The question is which of 8 crystals with the Heusler structure that contain platinum has an elastic constant C44 of 52.40 GPa. A tolerance of 2.00 GPa is allowed. Each candidate is calculated one at a time with PET-OMat-S in UPET 0.3.1.

The mean nearest-neighbour distance of every candidate is known from earlier calculations. It is shown below.

| candidate | mean nearest-neighbour distance (Å) |
|---|---|
| Ti2NbPt | 2.7558 |
| LiIn2Pt | 2.8622 |
| Ti2PtMo | 2.7231 |
| Al2NiPt | 2.5957 |
| CuAgPt2 | 2.7075 |
| Ti2CrPt | 2.6757 |
| NbCo2Pt | 2.6085 |
| FeCoPt2 | 2.6198 |

For crystals with the Heusler structure that contain platinum, mean nearest-neighbour distances and elastic constants C44 mostly move in opposite directions in earlier results. So a larger mean nearest-neighbour distance points to a lower elastic constant C44. The choice follows this rule.

1. The first candidate is Ti2CrPt. Its elastic constant C44 comes out as 69.31 GPa.
2. Too high. The next candidate needs a larger mean nearest-neighbour distance. We take Ti2NbPt, at 2.7558 Å. The result is 53.06 GPa.

That is the crystal we wanted. The search took two runs.